The task is to find which of 9 crystals of space group P-6 that contain nitrogen has a formation energy of -0.87 eV/atom, within 0.02 eV/atom. The formation energy is calculated one candidate at a time with SevenNet-0 in SevenNet. From earlier calculations, the mean nearest-neighbour distance of each candidate is already known:

```
candidate     mean nearest-neighbour distance (Å)
Zr2NbN3                                     2.191
Ta5NbN6                                     2.097
ZrTa2Nb2MoN6                                2.090
TaAlN2                                      2.055
Ge3Sn3N8                                    1.915
Ta2NbN3                                     2.093
TiTaN2                                      2.066
Hf3TaW2N6                                   2.140
TaVN2                                       2.038
```

For crystals of space group P-6 that contain nitrogen, earlier results suggest a trend: the mean nearest-neighbour distance and the formation energy tend to move in opposite directions, so those with a larger mean nearest-neighbour distance mostly have a lower formation energy. This guides which one to pick.

Starting with Ge3Sn3N8, the calculated formation energy is 0.10 eV/atom. The result is above the target. I therefore moved to a crystal with a larger mean nearest-neighbour distance, namely Ta5NbN6 (2.097 Å), which gives -0.97 eV/atom. A straight line through the last two results puts the target at a mean nearest-neighbour distance of about 2.080 Å. Of the crystals left, ZrTa2Nb2MoN6 comes nearest (2.090 Å), and it gives -0.86 eV/atom. That is close enough to -0.87 eV/atom, so the search stops with this crystal.